This workflow looks for the biaxial strain in the (001) plane that brings the mean nearest-neighbour distance of FeCo (CsCl type) to 2.4627 Å, allowing a deviation of 0.0005 Å, and answers the question with SevenNet-l3i5 calculations in SevenNet. No runs can be made between the listed settings, which are -2, -1, 0, +1 and +2 %.

The first run, at 0 %, gives 2.4611 Å. The value obtained so far is too low. Because stretching a crystal usually moves its atoms apart, the search moves to +1 %, which gives 2.4627 Å. The value is close enough to the target, and the workflow ends the search at this point.